Which of 10 crystals of space group P3m1 has a maximum atomic spin moment of 0.47 μB, within 0.06 μB? The maximum atomic spin moment is calculated with PBE in CP2K, one candidate at a time. These calculations start from structures relaxed with PBE+D3(BJ).

Each candidate's density of states near the Fermi level is already known from past calculations. The table gathers them in one place.

```
candidate   DOS within 0.2 eV of the Fermi level (states/eV per atom)
TaReSe2S2                                                       0.772
Ti2VTe3Se3                                                      0.501
TaReTeSe3                                                       0.856
VReTeSe3                                                        0.616
ZrVSe2S2                                                        0.358
TaFeS4                                                          1.097
VMoSe2S2                                                        0.271
ReMo2S6                                                         0.386
TaReSe3S                                                        0.776
VSnSe2S2                                                        0.397
```

In earlier results for crystals of space group P3m1, those with a higher density of states near the Fermi level mostly had a smaller maximum atomic spin moment. This rule shapes which candidate comes next.

1. The first candidate is TaReTeSe3. Its maximum atomic spin moment comes out at 0.00 μB.
2. That is too low, so the next candidate should have a lower density of states near the Fermi level. The choice is VReTeSe3, whose density of states near the Fermi level is 0.616 states/eV per atom. It gives 0.88 μB.
3. Drawing a straight line through the last two results suggests a density of states near the Fermi level of about 0.728 states/eV per atom. Next is TaReSe2S2, which comes nearest with 0.772 states/eV per atom. It returns 0.00 μB.

Here the search comes to an end. The results and the guiding rule suggest that the density of states near the Fermi level of the wanted crystal lies between 0.616 states/eV per atom and 0.772 states/eV per atom. Every untried candidate lies outside that range. The best result, 0.88 μB, belonged to VReTeSe3. That closes the search after three runs.